To find the biaxial strain in the (0001) plane for which the band gap of Ga4As3P (R3m) equals 0.39 eV within 0.01 eV, we run a series of PBEsol+D3(BJ) calculations in the unnamed plane-wave code. We used crystal structures relaxed earlier with PBE. We can run calculations at -0.5, 0, +0.5 and +1 %, and at no other settings.

The first run, at 0 %, gives 0.35 eV. The value is below the target. One run alone cannot tell us the direction, so we try -0.5 % next and obtain 0.39 eV. The result falls within the tolerance, which completes the search in two runs.